Target: a density of 10.642 g/cm³ for TaGa3 (I4/mmm), to within 0.030 g/cm³. Variable: pressure. Calculations: PBE, GPAW 26.7.0. Calculations are available only at 0, 3, 6 and 9 GPa.

An initial calculation at 3 GPa gives 10.251 g/cm³. The result is too low. The next setting, 9 GPa, was taken on the side indicated by the fact that pressure raises the density. It gave 10.654 g/cm³. This is within the tolerance of the target, and the search ends. The setting for exactly 10.642 g/cm³, interpolated from the runs, is about 8.82 GPa.